# Finding the biaxial strain in the (001) plane that gave AgBi2S3Cl (P2_1/m) a set band gap

The question was at which biaxial strain in the (001) plane the band gap of AgBi2S3Cl (P2_1/m) came to 0.621 eV, within 0.006 eV. This was answered by PBEsol calculations in GPAW. The runs were limited to -2, -1, 0, +1 and +2 %. No other settings were possible.

First run at 0 %: 0.537 eV. Too low. With only one point the direction was not known, so a second run followed at +2 %, giving 0.378 eV. A straight line through the last two runs reached the target at about -1.1 %. The nearest available setting was -1 %, which gave 0.602 eV. The last step went the right way but not far enough, so the next run was at -2 %, further on. It gave 0.634 eV. Between the neighbouring settings -2 % and -1 % the result crossed the target, 0.621 eV, but neither run landed within the tolerance. Best result: -2 %, giving 0.634 eV. A straight-line estimate placed the target near -1.6 %.

The runs were as follows, in the order they were done.

<table>
<tr><th>strain (%)</th><th>band gap (eV)</th></tr>
<tr><td>0</td><td>0.537</td></tr>
<tr><td>2</td><td>0.378</td></tr>
<tr><td>-1</td><td>0.602</td></tr>
<tr><td>-2</td><td>0.634</td></tr>
</table>